**Pressure required for a given transverse speed of sound of Si (diamond)**

At which pressure does Si (diamond) attain a transverse speed of sound of 5.142 km/s, within 0.007 km/s? The question was addressed by a series of PBE calculations in VASP. Calculations are available only at 0, 2, 4, 6 and 8 GPa.

The first setting tested was 0 GPa, giving 5.242 km/s. A value that was too high was obtained with the first run, which used an extreme setting. Settings on one side only are left to be tried. 4 GPa was run next and yielded 5.190 km/s. A straight line through the last two runs reaches the target at about 7.7 GPa. The nearest available setting, 8 GPa, gave 5.119 km/s. A linear estimate from the last two results places the target near 6.7 GPa. The closest available setting is 6 GPa, which gave 5.156 km/s. It was found that 5.142 km/s falls between the results for 6 GPa and 8 GPa, which are neighbouring settings, while neither result is within the tolerance. The search was therefore ended without a match. 6 GPa is the closest, at 5.156 km/s. A linear estimate places the target at about 6.8 GPa.